For Ag2SO4 (Fddd), which thickness of a film with (010) faces gives a band gap of 1.261 eV, within 0.010 eV? I find out by running PBEsol calculations in GPAW 26.7.0. Keep in mind that the calculations cover just 5.7, 8.5, 11.3 and 14.2 Å. Values in between were not computed.

Starting at 14.2 Å, I obtain 1.173 eV. Because the first setting was already the last one available in its direction, a value that is too low leaves me with one side to search. I pick 11.3 Å and obtain 1.212 eV.

The last step went the right way but not far enough, so I go further, to 5.7 Å. This gives 1.417 eV. The runs at 5.7 Å and 11.3 Å lie on either side of the target. I pick 8.5 Å between them and get 1.265 eV. This meets the target of 1.261 eV within the tolerance, and the search stops.